The question is at which share of Ta replaced by V the gap between filled and empty levels of Ta2O5 (Pmmn) comes to 3.67 eV to within 0.10 eV. It is answered by calculations with HSE06 in the unnamed plane-wave code. No setting other than 0, 6.25, 12.5 and 25 % can be used in the runs.

An initial run at 25 % returns 3.14 eV. Since the result at the extreme setting was already too low, the search continues on the one remaining side with 6.25 %, which gives 3.27 eV.

Not far enough yet. The next setting, 0 %, lies further in the same direction and returns 3.90 eV. At this point the search stops without success. The results for the adjacent settings 0 % and 6.25 % lie on either side of the target of 3.67 eV, but neither is within the tolerance. Setting 0 % is the closer, with 3.90 eV. Drawing a straight line between the two results gives about 2.3 % for the target.

Each of the runs described is set out in the table that follows, in the order performed.

```json
[
  {"share replaced (%)": 25, "gap between filled and empty levels (eV)": 3.14},
  {"share replaced (%)": 6.25, "gap between filled and empty levels (eV)": 3.27},
  {"share replaced (%)": 0, "gap between filled and empty levels (eV)": 3.90}
]
```